For MoSeS (Cm), the biaxial strain in the (100) plane is sought that yields a band gap of 1.01 eV, with a tolerance of 0.01 eV. Answers are obtained from LAK calculations carried out with VASP 6.6.1. Prior to these calculations, all structures had been relaxed using PBE+D3(BJ). Calculations could be carried out only at -3.6, -2.4, -1.2 and 0 %.

At 0 %, the first result is 0.89 eV. A result that is too low at the outermost setting leaves only one direction open. The subsequent run therefore used -1.2 %, for which the value was 0.95 eV.

From a linear estimate through the last two points, the target is expected near -2.4 %. We therefore run at -2.4 %, the closest available setting, and obtain 1.01 eV. This falls within the tolerance, and the search is accordingly concluded.